Task: find the thickness of a hydrogen-capped film with (11-20) faces that gives SiGe3 (R3m) an ionisation energy of 4.58 eV, within 0.03 eV. The answer comes from LDA calculations done in VASP. Before these calculations, the structures had been relaxed with r2SCAN. Only 4, 6, 7.9 and 9.9 Å are possible as settings for the runs.

The first setting is 4 Å, and it gives 5.06 eV. An end setting was tried first, and the value it gave lies above the target. The remaining candidates are therefore all on one side. 6 Å is next and yields 4.75 eV.

The direction was right, but the step was too short. Going further to 7.9 Å gives 4.60 eV. This is within the tolerance, and the search ends after three runs.